# Searching crystals of the Cu3Au type for a chosen longitudinal speed of sound

Here the task was to find, among 10 crystals of the Cu3Au type, a crystal with a longitudinal speed of sound of 4.13 km/s (tolerance 0.10 km/s). We worked through them one by one with r2SCAN calculations in the unnamed plane-wave code. From earlier calculations we already had the mean nearest-neighbour distance of each candidate, listed below.

| candidate | mean nearest-neighbour distance (Å) |
|---|---|
| Ni3Pd | 2.55 |
| CuAg3 | 2.82 |
| LaIn3 | 3.37 |
| PtIr3 | 2.73 |
| Ti3Zn | 2.83 |
| TaRh3 | 2.73 |
| TaPt3 | 2.81 |
| VRh3 | 2.67 |
| NbRh3 | 2.73 |
| Sc3Tl | 3.20 |

We relied on a trend from earlier results for crystals of the Cu3Au type: a larger mean nearest-neighbour distance mostly came with a lower longitudinal speed of sound. First up was LaIn3. Its longitudinal speed of sound was 3.60 km/s. That was too low, so the next crystal had a smaller mean nearest-neighbour distance. It was Sc3Tl, with 3.20 Å, and it gave 4.06 km/s. So this was the crystal we had been looking for.